Using VASP with PBE+D3(BJ), we search for the strain along [100] under uniaxial stress that gives GaInSeS (Pm) a minimum direct gap of 0.650 eV, accepting any result within 0.008 eV of this value. Within the present set of calculations, the setting can take only the values -0.75, 0, +0.75 and +1.5 %, and values in between are not accessible.

A first calculation at 0 % gives a value of 0.703 eV. This value is too high, and since a single run does not show which way to go, a second run is made at +1.5 %. It gives 0.598 eV. Drawing a straight line through the two most recent results, we estimate that the target is reached near +0.76 %. We therefore run at +0.75 %, the closest available setting, and obtain 0.652 eV. This lies within the tolerance around the target of 0.650 eV, so the search ends here after three runs.